To find which of 15 crystals of three elements reaches a band gap of 4.9 eV (within 0.2 eV), candidates were run one by one with HSE06 in VASP 6.6.1. Structures used here had been relaxed beforehand with PBEsol.

Already available for all candidates is the mean atomic mass, shown below.

| candidate | structure | mean atomic mass (u) |
|---|---|---|
| LiSbSe2 | P3m1 | 72 |
| Ga2GeTe4 | I-4m2 | 103 |
| Si3GeO8 | C2/m | 24 |
| Cu2GeSe3 | Cc | 73 |
| Al3InP4 | P-4m2 | 40 |
| NaAgO | half-Heusler | 49 |
| Ga4SbP3 | P-43m | 62 |
| TiInF4 | P-43m | 40 |
| Zn2NCl | Pna2_1 | 45 |
| GaBN2 | P3m1 | 27 |
| Pb3P2O8 | C2 | 62 |
| LaAgF4 | P-6m2 | 54 |
| Pb4As2O | I4/mmm | 142 |
| HfWS4 | P-4m2 | 82 |
| Cd2AsI | R3m | 107 |

Guided by earlier results for crystals of three elements, where a higher mean atomic mass mostly came with a smaller band gap, the search picks candidates accordingly. A first calculation for Pb4As2O returns 0.0 eV. Too low. Moving to a lower mean atomic mass, the next candidate is Cu2GeSe3 (73 u), which gives 0.4 eV. That is too low, so a crystal with a lower mean atomic mass is next: Si3GeO8, with a mean atomic mass of 24 u. It gives 5.8 eV. The next choice follows a straight line through the last two results, which reaches the target at a mean atomic mass near 32 u. Nearest remaining is GaBN2 (27 u), with 4.8 eV. That matches the target of 4.9 eV, and the search ends after four runs.